I look for the strain along [110] under uniaxial stress at which the volume per atom of Ti3NbC4 (P-43m) comes to 13.47 Å³, within 0.01 Å³, using SevenNet-l3i5 in SevenNet. Runs were possible only at -2, -1, 0, +1 and +2 %, so the answer is limited to these settings.

Starting at 0 %, I get 13.51 Å³. The value so far is too high. Since stretching a crystal usually gives it more volume, I moved to −2 %, which gave 13.44 Å³. From a straight line through the last two points, the target should lie at about −1.1 %. The closest setting I can use is −1 %, and it gives 13.48 Å³. It meets the target of 13.47 Å³ within the tolerance, so I made no further runs.